**Adjusting share of Cl replaced by Br to set the lattice parameter c of MgZnCl4 (C2/m)**

Target: lattice parameter c of MgZnCl4 (C2/m) equal to 6.35 Å, tolerance 0.02 Å. Variable: share of Cl replaced by Br. Method: PET-OMat-S+D3(BJ). Program: UPET 0.3.1. Runs are available only at the following settings: 0, 37.5, 75 and 100 %.

Starting at 100 %, the result is 6.55 Å. The initial run, at the outermost available setting, gave a value that is too high. One side of the range is left. 75 % is tried next and yields 6.45 Å.

A straight line through the two most recent results crosses the target at approximately 50 %. Calculated at 37.5 %: 6.34 Å. The result agrees with the target of 6.35 Å within the tolerance. The search is complete after three runs.